This search looks for the biaxial strain in the (001) plane that brings the in-plane stress of In2AsP (P-4m2) to 1.752 GPa (tolerance 0.200 GPa). Calculations use PET-OMAD-S in UPET. The available settings are limited to -2.4, -1.2, +1.2 and +2.4 %, and the answer must be sought among these.

Starting point -1.2 %, result -0.979 GPa.

The value so far is too low. Since more stretching needs more tensile stress, the next run uses +1.2 %, which gives 0.876 GPa.

The linear estimate says about +2.3 %. We ran the nearest available setting, +2.4 %, and got 1.689 GPa.

That is within the tolerance, so the search stops here after three runs.